Here are 15 crystals that contain antimony. We want one whose band gap comes to 1.17 eV, within 0.20 eV. Candidates are calculated one after another with HSE06 in VASP 6.6.1. Before these calculations, the structures had already been relaxed with PBE. We already know the mean atomic mass of all candidates. Here it is:

| candidate | structure | mean atomic mass (u) |
|---|---|---|
| Al4Sb2AsP | R3m | 57.2 |
| Sb3As5 | R3m | 92.5 |
| Ga5InSb3P3 | Cm | 76.8 |
| K2Mg2SbP | P3m1 | 46.6 |
| NaSb | zinc blende | 72.4 |
| AlB3Sb4 | P-43m | 68.3 |
| Al3Ga3SbN5 | P3m1 | 40.2 |
| Li2NbSbO6 | R3 | 32.5 |
| SrSb2O6 | P-31m | 47.5 |
| Na3SbO4 | P2/c | 31.8 |
| AgSbO3 | Fd-3m | 55.5 |
| LaSbO3 | P2_1/m | 61.7 |
| Al3SbP2 | P3m1 | 44.1 |
| NaSb | NiAs type | 72.4 |
| AlGa6InSb8 | F-43m | 95.9 |

Among crystals that contain antimony, a higher mean atomic mass usually goes with a smaller band gap. The search uses this as a guide.

1. The first calculation is for NaSb (zinc blende). It yields 0.00 eV.
2. The result is too low. The next pick is Al4Sb2AsP, with a lower mean atomic mass of 57.2 u. It returns 1.11 eV.

The result falls within the tolerance. This is the crystal the search set out to find.